Identifying, among crystals of space group Pmmm, a crystal with a given product of resistivity and mean free path

To find which of 13 crystals of space group Pmmm reaches a product of resistivity and mean free path of 11.0 ×10⁻¹⁶ Ω m² to within 0.2 ×10⁻¹⁶ Ω m², candidates were calculated in turn using PBE as implemented in VASP 6.6.1.

The candidates and their volume per atom, as known from earlier calculations, are set out below.

| candidate | volume per atom (Å³) |
|---|---|
| CoNiPt2 | 13.4 |
| FeNi3 | 11.1 |
| TiCoCu2 | 12.5 |
| MnNiPdPt | 13.9 |
| NiIrW2 | 14.4 |
| AgPd | 16.5 |
| CoCuPt2 | 13.7 |
| Co2NiPt | 12.3 |
| CoAgW2 | 14.9 |
| Co2NiPd | 12.2 |
| AlCo2Ni | 11.4 |
| NiPtW2 | 14.6 |
| Ni3Pd | 12.1 |

Among crystals of space group Pmmm, a larger volume per atom has in earlier results mostly gone with a larger product of resistivity and mean free path, which served as a guide in choosing the next candidate. The initial candidate, AlCo2Ni, has a calculated product of resistivity and mean free path of 8.1 ×10⁻¹⁶ Ω m². This is too low, so a crystal with a larger volume per atom is taken next: CoCuPt2, with a volume per atom of 13.7 Å³. It gives 7.6 ×10⁻¹⁶ Ω m². For CoCuPt2, the value went in the opposite direction to that expected, so the volume per atom alone does not determine the outcome. Since the value falls short of the target, the next candidate is AgPd, whose volume per atom is larger at 16.5 Å³. Its result is 11.1 ×10⁻¹⁶ Ω m². This crystal is therefore the one that was sought, and the search ended there.